This workflow looks for the biaxial strain in the (001) plane that brings the band gap of K2BrCl (P4/mmm) to 4.68 eV, allowing a deviation of 0.01 eV, and answers the question with PBE+D4 calculations in CP2K. Runs are possible only at the following settings: -1, 0, +1 and +2 %.

The search begins at +2 %, where the calculation gives 4.59 eV.

With the starting setting at the edge of what is available and its result below the target, the search can only proceed in one direction. It moves to 0 %, where the calculation returns 4.68 eV. With this, the target of 4.68 eV is met within the tolerance, and no further runs are needed.